This section searches for the strain along [1-100] under uniaxial stress that gives ZrHfS4 (P-3m1) an effective electron mass of 0.52 mₑ, within 0.01 mₑ, using PBEsol in CP2K. The geometries used here come from an earlier relaxation with PBE+D3(BJ). The workflow can run calculations only at -4.5, -3, -1.5 and 0 %.

The search begins with a run at 0 %, which gives 0.58 mₑ. With the first result too high and the first setting already at the edge of the range, there is only one direction left to search. Running -1.5 % next gives 0.52 mₑ. This meets the target within the tolerance, and the search is complete after two runs.